The task is to pick out, from 13 crystals of space group P-3m1, one that has a formation energy of −1.1190 eV/atom within 0.1000 eV/atom. We calculate the formation energy for a single candidate at a time with r2SCAN, run in VASP. Before we start, it helps to look at what earlier calculations tell us. The following table gives the mean nearest-neighbour distance for each candidate.

| candidate | mean nearest-neighbour distance (Å) |
|---|---|
| PdIr5 | 2.707 |
| Ca3SeO2 | 2.547 |
| Th2ZrO6 | 2.286 |
| Hf2MoCN2 | 2.234 |
| Y2GaInSe6 | 2.771 |
| Mg3P2 | 2.578 |
| NaAgCl2 | 2.780 |
| Ba3SrTa2O9 | 2.186 |
| Cr3NiBi4 | 2.807 |
| NiCuSb2 | 2.584 |
| HfTa5C6 | 2.239 |
| Hf4Ti2CN5 | 2.210 |
| Ag3Bi2AsSe6 | 2.850 |

Earlier results for crystals of space group P-3m1 show that those with a larger mean nearest-neighbour distance mostly have a higher formation energy as well, and we can use this to guide our choice.

The first candidate is Ca3SeO2, and the calculation gives a formation energy of −2.7446 eV/atom. Since the result is too low, the next candidate should have a larger mean nearest-neighbour distance. Ag3Bi2AsSe6, at 2.850 Å, gives −0.2274 eV/atom. Estimate by straight line: mean nearest-neighbour distance ≈ 2.743 Å. Next Y2GaInSe6 (2.771 Å): −1.0614 eV/atom. This result, −1.0614 eV/atom for Y2GaInSe6, is close enough to −1.1190 eV/atom, so the search is complete after three runs.